## Setting the uniaxial stress of MgZn3SnO6 (R3m) by variation of strain along [1-100] under uniaxial stress

The question is at which strain along [1-100] under uniaxial stress the uniaxial stress of MgZn3SnO6 (R3m) reaches -1.257 GPa, within 0.100 GPa. Calculations with PBE in VASP are used to answer it. Calculations could be carried out only at the following settings: -1, -0.5, +0.5 and +1 %.

The series began at -0.5 %, with a result of -0.594 GPa.

It is known that more stretching needs more tensile stress. As the present value is too high, the search moved to -1 %, which gave -1.193 GPa.

The target is thus met within the tolerance, and the search concludes.